### Searching among crystals that contain cobalt for a chosen basal-plane product of resistivity and mean free path

We now ask which of 12 crystals that contain cobalt has a basal-plane product of resistivity and mean free path of 9.89 ×10⁻¹⁶ Ω m², within 0.30 ×10⁻¹⁶ Ω m². The basal-plane product of resistivity and mean free path is calculated with PBE in VASP, one candidate at a time. The table below summarizes the volume per atom of each candidate, taken from earlier calculations.

| candidate | volume per atom (Å³) |
|---|---|
| FeCo3 (P-3m1) | 11.07 |
| NbCo2Ru (P4/mmm) | 12.94 |
| Co3Cu (R-3m) | 11.14 |
| Co3Cu (P-6m2) | 11.13 |
| FeCoNi (I4mm) | 11.19 |
| TaAlCoCu (P4mm) | 13.50 |
| CoNiSn2 (P4/mmm) | 16.01 |
| Co3NiRu (I4mm) | 11.72 |
| AlCo2Ag (P-6m2) | 13.35 |
| Al3Co (P4/mmm) | 14.19 |
| Co2NiCu (P-6m2) | 11.17 |
| HfCo2Si2 (I4/mmm) | 13.35 |

The choice is guided by what earlier results show for crystals that contain cobalt. Within this group, a larger volume per atom mostly comes with a larger basal-plane product of resistivity and mean free path. For TaAlCoCu, the first crystal we calculate, the basal-plane product of resistivity and mean free path is 9.04 ×10⁻¹⁶ Ω m². This is too low, so we turn to a crystal with a larger volume per atom: Al3Co, whose volume per atom is 14.19 Å³. It gives 9.95 ×10⁻¹⁶ Ω m². That matches the target of 9.89 ×10⁻¹⁶ Ω m², so this is the crystal we wanted, and the search is complete after two runs.